The aim is to find the biaxial strain in the (001) plane at which the volume per atom of TiMo (Cmmm) reaches 16.17 Å³, within 0.02 Å³. This is determined by a series of PBE calculations in Quantum ESPRESSO 7.5. Within this study, a crystal can be evaluated at -1.5, -0.75, 0, +0.75 and +1.5 % only.

A first calculation is made at 0 % and returns 15.94 Å³. The result up to this point is too low. Given that stretching a crystal usually gives it more volume, the setting +1.5 % is examined next. It gives 16.16 Å³. The result lies within the tolerance, so the search is concluded.